Which of 11 crystals of space group R3m has an effective hole mass of 0.33 mₑ, within 0.02 mₑ? You calculate the effective hole mass for one candidate at a time with PBEsol in the unnamed plane-wave code.

Earlier calculations give the minimum direct gap for every candidate. We collect these values in the following table.

| candidate | minimum direct gap (eV) |
|---|---|
| Cd2Pb2TeS3 | 0.71 |
| LaN3O6 | 2.28 |
| Al4In3As4P3 | 0.84 |
| AlGaSbP | 0.41 |
| AlGa4As2P3 | 1.10 |
| MgPb3Te2Se2 | 0.52 |
| TiSnPb2O6 | 2.67 |
| Al4GaAsP4 | 1.75 |
| GeTe | 0.52 |
| Zn5Cd2S7 | 1.42 |
| Be4CdSe2S3 | 2.09 |

For crystals of space group R3m, previous calculations show that minimum direct gap and effective hole mass mostly rise together. A larger minimum direct gap thus points to a larger effective hole mass, and we choose accordingly.

TiSnPb2O6 comes first, with an effective hole mass of 0.74 mₑ.

Since the value exceeds the target, LaN3O6 comes next, with a smaller minimum direct gap of 2.28 eV. It gives 2.67 mₑ.

With LaN3O6, the value moves the wrong way. The minimum direct gap does not tell the whole story, so you keep searching. Since the value exceeds the target, AlGaSbP comes next, with a smaller minimum direct gap of 0.41 eV. It gives 0.15 mₑ.

That is too low, so the next candidate has a larger minimum direct gap: MgPb3Te2Se2, with 0.52 eV. It gives 0.15 mₑ.

The result lies below the target. You move to a larger minimum direct gap and pick Cd2Pb2TeS3 (0.71 eV), which yields 0.33 mₑ.

That matches the target of 0.33 mₑ, and the search ends after five runs.